Among 9 crystals that contain titanium, one with a basal-plane phonon-limited resistivity at 300 K of 11 μΩ cm within 1 μΩ cm is sought. Each candidate is calculated separately using r2SCAN in the unnamed plane-wave code. The table below lists the Drude plasma energy of each candidate, taken from earlier calculations.

| candidate | structure | Drude plasma energy (eV) |
|---|---|---|
| TiCuMo | P4/nmm | 4.604 |
| TiNiSi4 | R-3m | 3.255 |
| Ti2In | P6_3/mmc | 3.260 |
| TiAl2Ag | P4/mmm | 4.533 |
| Ti2Ag | I4/mmm | 3.955 |
| ZrTiN2 | P4/mmm | 7.758 |
| Ti2AlMo | P4/mmm | 4.173 |
| Ti3Rh2Mo | P4/mmm | 3.751 |
| TiAl2Co | P4/mmm | 4.559 |

For crystals that contain titanium, earlier results indicate that the basal-plane phonon-limited resistivity at 300 K is mostly lower when the Drude plasma energy is higher. This rule guided the next choice.

The search begins with Ti2Ag, which gives 26 μΩ cm. The value exceeds the target. Next is TiAl2Co, whose Drude plasma energy is higher, at 4.559 eV. The result is 14 μΩ cm. A straight line through the last two results puts the target at a Drude plasma energy of about 4.710 eV. Of the candidates left, TiCuMo comes nearest, with 4.604 eV, and it gives 11 μΩ cm. With this result the search is complete: this crystal is the one required.